### Tuning the volume per atom of TaSeN (P2_1/c) through the strain along [010] under uniaxial stress

The question here is which strain along [010] under uniaxial stress brings the volume per atom of TaSeN (P2_1/c) to 14.66 Å³ within 0.01 Å³. It is answered with r2SCAN calculations in VASP. At settings other than -1.6, -0.8, 0, +0.8 and +1.6 %, no runs could be done.

We start at 0 %, which gives 14.63 Å³.

Up to this point the value was too low. It is known that stretching a crystal usually gives it more volume, so the search moved to +0.8 % and obtained 14.66 Å³. With 14.66 Å³ at +0.8 %, the target is met after two runs.